This search goes through 9 crystals of space group P3m1 that contain carbon to find one with an elastic constant C13 of 55.43 GPa within 3.00 GPa. The calculations use PBE in VASP, one crystal at a time. The table below gives the formation energy of the candidates, as obtained in earlier calculations.

| candidate | formation energy (eV/atom) |
|---|---|
| TaVC | -0.5350 |
| BaCd2TeC | 0.0312 |
| TiWC | -0.4974 |
| In2CO | -0.0830 |
| HfWC | -0.4508 |
| TiMoC | -0.4969 |
| TaNbC | -0.6046 |
| ZrWC | -0.3770 |
| Si5SnC6 | 0.0026 |

The choice of candidates is guided by earlier results for crystals of space group P3m1 that contain carbon, in which a higher formation energy mostly came with a lower elastic constant C13.

We start with TaNbC, which gives 130.24 GPa.

The result lies above the target. We therefore move to a higher formation energy and calculate Si5SnC6 (0.0026 eV/atom), which yields 53.46 GPa.

This crystal therefore meets the requirement, which completes the search.